**Finding the biaxial strain in the (001) plane that gives Cr2CuS4 (I4_1/amd) the wanted density**

The density of Cr2CuS4 (I4_1/amd) should come to 4.305 g/cm³, within 0.008 g/cm³. I searched for the biaxial strain in the (001) plane that does this, using PBEsol in VASP. Keep in mind that the settings are limited to -2, -1, 0, +1 and +2 %.

At 0 %, the result was 4.328 g/cm³. The value so far is too high. We know that stretching a crystal usually lowers its density. So I tried +2 % next. It gives 4.246 g/cm³.

From the last two runs, a linear estimate gives roughly +0.6 %. So I ran +1 %, the nearest setting. That gave 4.286 g/cm³. 0 % and +1 % are neighbours among the settings. The target of 4.305 g/cm³ lies between their results, but neither is within the tolerance. The closest is +1 %, with 4.286 g/cm³. A straight line between the two reaches the target at about +0.5 %.